The question is which of 9 crystals that contain tin has a formation energy of -0.38 eV/atom, within 0.06 eV/atom. The formation energy is calculated with revPBE+D3(BJ) in CP2K, one candidate at a time. Earlier calculations give the mean nearest-neighbour distance of every candidate, listed below.

| candidate | structure | mean nearest-neighbour distance (Å) |
|---|---|---|
| Rb2SnPbBr6 | P4/mmm | 3.16 |
| Rb2CdSnIBr5 | Pmmm | 3.06 |
| BaGe2Sn | Cmcm | 2.92 |
| MgSnS2 | P4/mmm | 2.75 |
| SnPbAsP | R3m | 2.59 |
| SnPbSbP | R3m | 2.64 |
| Si4GeSnC4 | R3m | 1.94 |
| SnS2 | CdI2 type | 2.59 |
| CaGe2Sn2 | P-3m1 | 2.85 |

To pick the next candidate, it helps that earlier results for crystals that contain tin show the formation energy mostly falling as the mean nearest-neighbour distance rises: a larger mean nearest-neighbour distance tends to mean a lower formation energy. The first candidate is SnPbAsP, and its formation energy comes out as 0.15 eV/atom. Since the result is above the target, I picked CaGe2Sn2, with a larger mean nearest-neighbour distance of 2.85 Å, and got -0.26 eV/atom. From a linear estimate, the target should be near a mean nearest-neighbour distance of 2.93 Å. Among the remaining crystals, BaGe2Sn (2.92 Å) is closest and gives -0.42 eV/atom. With that, the search is over, since this crystal meets the target within tolerance.